Calculations with rev-vdW-DF2 in VASP 6.6.1 determine the biaxial strain in the (010) plane at which the strain normal to the plane of Mo2TeSe3 (Imm2) comes to -1.202 %, within 0.200 %. Runs can be performed at -3, -1.5, +1.5 and +3 % and at no other setting.

First run: -1.5 %, with 0.806 %. With the value too high and given that a crystal that is stretched in a plane usually gets thinner across it, the next run uses +3 %. It gives -1.551 %.

The results at -1.5 % and +3 % bracket the target. A run at +1.5 %, between them, gives -0.792 %. The search ends without a match. Settings +1.5 % and +3 % are neighbours whose results bracket -1.202 %, yet both fall outside the tolerance. Closest is +3 %, at -1.551 %, and a straight line between the two results meets the target near +2.3 %.

Below, the same runs appear in the order in which they were carried out.

| strain (%) | normal strain (%) |
|---|---|
| -1.5 | 0.806 |
| 3 | -1.551 |
| 1.5 | -0.792 |